Our target is a band gap of 0.261 eV for InAs (zinc blende), within 0.050 eV, and the setting to vary is the share of In replaced by Ga. Each run is an HSEsol calculation in VASP. Each structure had first been relaxed with r2SCAN, a separate method from that used for the calculations themselves. The choice is limited, as the calculations can be carried out only at 0, 25, 50, 75 and 100 %.

The first run, at 100 %, gives 1.283 eV.

The search began at an extreme setting, and the result came out too high. That leaves settings on one side only. Trying 50 % next gives 0.553 eV.

A linear estimate from the last two runs points to roughly 30 %, so the next run is at 25 %, the nearest available, giving 0.427 eV.

That moved in the right direction but fell short, so we go further, to 0 %, and get 0.268 eV.

That lies within the tolerance, and no further runs are needed.